The task is to pick, from 12 crystals that contain manganese, one with a maximum atomic spin moment of 3.52 μB, allowing 0.10 μB either way. The maximum atomic spin moment of each candidate is calculated with PBEsol in GPAW, one at a time. The following table gives, for each candidate, the volume per atom found in earlier calculations.

```
candidate    structure  volume per atom (Å³)
MnSe              R-3m                18.635
MnFe            P4/nmm                10.837
MnCu2PtS4         Fmm2                17.320
Cs4MnNi3F12       R-3m                15.917
LaMnCu2         P4/mmm                17.109
Mn3Ir3Sn2         P4mm                14.732
CsKMnF4           I4mm                18.117
MnIr         CsCl type                13.531
Mn2Au5            C2/m                16.388
Mn2SiGe           P2_1                11.904
MnFe2Ni3          Pmmm                10.753
MnCdTe2           P3m1                32.040
```

Among crystals that contain manganese, earlier results show that the maximum atomic spin moment is mostly larger when the volume per atom is larger. This guided which candidate we tried. We begin the search with Mn3Ir3Sn2 and obtain a maximum atomic spin moment of 2.72 μB. This is too low, so we next take a crystal with a larger volume per atom: MnSe, whose volume per atom is 18.635 Å³. It gives 3.98 μB. Drawing a straight line through the last two results, we expect the target near a volume per atom of 17.210 Å³. The closest remaining candidate is LaMnCu2 (17.109 Å³), which yields 3.50 μB. This crystal fulfils the target of 3.52 μB. It is the one we were looking for, found after three runs.